For a set of 8 films with (010) faces, the task is to find one with an electron affinity of 3.538 eV, within 0.090 eV. Candidates are calculated one by one with AM05 in SIESTA. The calculations used crystal structures that had been relaxed beforehand with r2SCAN. Earlier calculations provide the band gap of each candidate, as listed below.

| candidate | crystal structure | film | band gap (eV) |
|---|---|---|---|
| ZrTiO4(010) | P2_1/m | 7.7 Å | 3.721 |
| Y2Si2O7(010) | P2_1/c | 10.8 Å | 4.362 |
| Si2Ge3Sn(010) | Imm2 | 12.1 Å, H-capped | 0.704 |
| Pb3TeSe2(010) | C2/c | 13.2 Å | 0.816 |
| Al4GaSb5(010) | Imm2 | 10.9 Å | 0.599 |
| LiBO2(010) | P2_1/c | 6.6 Å | 5.724 |
| Ge2Sb2Te5(010) | Cm | 12.0 Å | 0.499 |
| OsP2(010) | Pnnm | 17.7 Å | 0.610 |

The choice was guided by earlier results for films with (010) faces, among which those with a larger band gap mostly have a smaller electron affinity. We start with OsP2(010), which gives an electron affinity of 4.723 eV. The result is above the target, so we choose a crystal with a larger band gap, namely ZrTiO4(010) (3.721 eV). It gives 3.487 eV. The calculation for ZrTiO4(010) gives 3.487 eV, which meets the target of 3.538 eV. In total, two runs were needed.